At which biaxial strain in its plane does the mean nearest-neighbour distance of TaPtS4 (single layer) reach 2.432 Å, within 0.001 Å? This is answered with PET-MAD-S 1.6 calculations in UPET 0.3.1. The accessible settings are limited to 0, +1.5, +3 and +4.5 %, and no intermediate values can be run.

A first run at 0 % yields 2.423 Å.
Because stretching a crystal usually moves its atoms apart, a value that is too low indicates which side to search next. The choice is +1.5 %, giving 2.432 Å.
This meets the target of 2.432 Å within the tolerance, and no further runs are needed after two runs.